Finding the biaxial strain in the (11-20) plane that gives AlInO3 (R3c) a chosen density

The question here is at which biaxial strain in the (11-20) plane the density of AlInO3 (R3c) reaches 6.048 g/cm³, within 0.008 g/cm³. We answer it with calculations using MACE-MPA-0+D3(BJ) in MACE 0.3.16. Keep in mind that runs exist for -0.5, 0, +0.5 and +1 % only.

Starting at 0 %, we obtain 6.105 g/cm³. Given that the value is too high and that stretching a crystal usually lowers its density, the appropriate next setting is +1 %. It yields 6.026 g/cm³. Drawing a straight line through the last two results, we expect the target at about +0.72 %. The run at +0.5 %, the nearest setting we can use, gives 6.065 g/cm³. Neither +0.5 % nor +1 %, which are adjacent settings, gives a result within the tolerance, although 6.048 g/cm³ falls between their results. Of the two, +0.5 % is closer, with 6.065 g/cm³. A linear estimate places the crossing at about +0.72 %.